## Matching a wanted band gap among crystals of space group P2/m that contain oxygen

Among 13 crystals of space group P2/m that contain oxygen, we seek one whose band gap is 4.06 eV, within 0.10 eV. Calculations with HSE06@PBE in GPAW 26.7.0 check the candidates one at a time. The crystal structures were relaxed beforehand with a different method, PBE.

One property is known from the start: the mean atomic mass. The table lists it for every candidate.

| candidate | mean atomic mass (u) |
|---|---|
| HfSi2GeO8 | 36 |
| Mg4SiSnO8 | 27 |
| Mg7ZnO8 | 23 |
| BaSrAs4O12 | 40 |
| HfSi3O8 | 33 |
| Mg5ZnO6 | 24 |
| BaSrSb4O12 | 50 |
| Mg5HgO6 | 35 |
| SiGe2SnO8 | 35 |
| Hf3GeO8 | 61 |
| Si2GeSnO8 | 31 |
| BaSrBi4O12 | 70 |
| SrLi8CdB4O12 | 19 |

A rule of thumb guides the next pick. In earlier results for crystals of space group P2/m that contain oxygen, those with a higher mean atomic mass mostly have a smaller band gap.

First up is Mg5HgO6, with a band gap of 2.84 eV. To bring the value up, we need a lower mean atomic mass. SrLi8CdB4O12 has 19 u and gives 5.28 eV. A straight line through the last two results puts the target at a mean atomic mass of about 27 u. Of the crystals left, Mg4SiSnO8 comes closest, at 27 u. It gives 5.06 eV. Too high. HfSi3O8 has a higher mean atomic mass, namely 33 u, so it comes next. It gives 3.65 eV. A linear estimate points to a mean atomic mass near 31 u. The nearest remaining candidate is Si2GeSnO8, with 31 u. Its result is 4.02 eV. The result is within the tolerance of the target value. This crystal is the answer.